This entry records a search for the biaxial strain in the (0001) plane at which TbTe (WC type) has a mean nearest-neighbour distance of 3.14 Å, to within 0.01 Å. All runs use PBE in VASP 6.6.1. It should be recorded that runs were possible at -3, -2, -1 and 0 % and at no other settings.

The initial run at 0 % returned 3.18 Å. The present result is too high, and because stretching a crystal usually moves its atoms apart, the appropriate side of the range is clear. The next run, at -2 %, returned 3.16 Å. The change was in the right direction but insufficient, so the setting was moved further, to -3 %. It gave 3.14 Å. This result falls within the accepted tolerance around the target of 3.14 Å. No further setting was tested.